Calculations with PET-OMat-S, run in UPET 0.3.1, can tell us at which pressure the maximum zone-centre phonon frequency without LO shift of CuBiSeO (P4/nmm) comes to 459 cm⁻¹, within a tolerance of 2 cm⁻¹. The calculations can only be carried out at a fixed set of settings, namely 0, 2.5, 5, 7.5 and 10 GPa.

The search opens at 0 GPa, with a result of 411 cm⁻¹. The first run already used a setting at one end of the available range, and its result came out too low. That leaves only settings on one side to try, so the next run uses 2.5 GPa. It gives 424 cm⁻¹. A linear estimate from the last two runs puts the target near 9.2 GPa. The nearest setting we can use is 10 GPa, and it yields 458 cm⁻¹. The value now falls within the accepted range around the target, so the search is complete after three runs.